Which of 13 crystals that contain selenium has a minimum direct gap of 0.97 eV, to within 0.07 eV? Candidates are calculated one after another with PW91 in PySCF. The calculations start from structures that had already been relaxed at the PBEsol level. The table below gives the known mean atomic mass for every candidate.

```
candidate             mean atomic mass (u)
OsSbSe (P2_1/c)                     130.32
Tl3AsSe2S (Cm)                      125.44
CaSe (rock salt)                     59.52
ZnCdSe2 (P3m1)                       83.93
GeSnTeSe (R3m)                       99.48
GePbSeS (Pmc2_1)                     97.72
CdPbSe2 (R-3m)                      119.39
Zn2SeS (P3m1)                        60.45
Cd4Te2SeS (Pm)                      101.98
SnSe2 (I-42d)                        92.22
Na2Se (antifluorite)                 41.65
GeSe (R3m)                           75.80
Pb6SeS5 (C2/m)                      123.54
```

In earlier results for crystals that contain selenium, those with a higher mean atomic mass have, for the most part, a smaller minimum direct gap. The selection of candidates takes this into account. For the first candidate, SnSe2, the calculation yields 1.11 eV. That is too high, so the next candidate has a higher mean atomic mass: GePbSeS, at 97.72 u. It gives 0.93 eV. The result is within the tolerance, and the search ends with this crystal.